### Finding the strain along [0001] under uniaxial stress at which WMoN2 (P-3m1) reaches a target density

I looked for the strain along [0001] under uniaxial stress that brings the density of WMoN2 (P-3m1) to 12.75 g/cm³, within 0.01 g/cm³, using PBE in VASP and trying one setting after another. Bear in mind that the calculations can be set up at -3.6, -2.4, -1.2 and 0 % and at no other settings.

To begin with I tried −1.2 %, which gave 12.63 g/cm³.

Since the value was too low and stretching a crystal usually lowers its density, the sensible next step was −2.4 %. It gave 12.69 g/cm³.

From a linear estimate based on the last two runs, the target should lie near −3.6 %, so I went to the nearest available setting, −3.6 %, and got 12.76 g/cm³.

Since this lies within the tolerance, the search was complete after three runs.